Worked exercise: using PBEsol in VASP 6.6.1, determine the pressure for which the mean nearest-neighbour distance of Ag3Au3Sn2 (Pmm2) equals 2.819 Å to within 0.003 Å. Only the settings 0, 2.5, 5 and 10 GPa can be computed. Intermediate values are not available.

A first calculation at 5 GPa yields 2.844 Å. As the current value is too high and pressure usually brings the atoms closer together, the search moves to 10 GPa. This gives 2.818 Å. We are within the tolerance, so the search is complete.